# The elastic constant C12 of crystals of space group P-6m2 and the choice of a candidate

This search covers 10 crystals of space group P-6m2. The target is an elastic constant C12 of 35.27 GPa, within 6.00 GPa, calculated with PET-OMat-S in UPET 0.3.1 for one candidate at a time. Earlier calculations give the volume per atom of each candidate, listed below.

| candidate | volume per atom (Å³) |
|---|---|
| Ga6CoCu | 16.04 |
| In3BrCl2 | 34.84 |
| LaAlGa | 24.65 |
| Ru4SiGe | 13.80 |
| Co9Mo | 11.38 |
| YNbSN2 | 15.15 |
| Na6GeS | 25.99 |
| Sc2TlBi3 | 31.28 |
| Ti7Nb2 | 17.49 |
| Mn6SnBi | 13.83 |

Previous calculations on crystals of space group P-6m2 show a tendency for the elastic constant C12 to be lower when the volume per atom is larger, and this informs the selection.

1. The calculation for Mn6SnBi, the first candidate, gives an elastic constant C12 of 55.49 GPa.
2. As the value is above the target, YNbSN2 is tried next, having a larger volume per atom (15.15 Å³). It yields 156.01 GPa.
3. The result for YNbSN2 does not follow the rule of thumb and lies further from the target. Factors other than the volume per atom must matter, so the search is continued. Since the result is too high, LaAlGa is chosen next for its larger volume per atom of 24.65 Å³. The result is 36.43 GPa.

This crystal is the one sought, and the search ends here.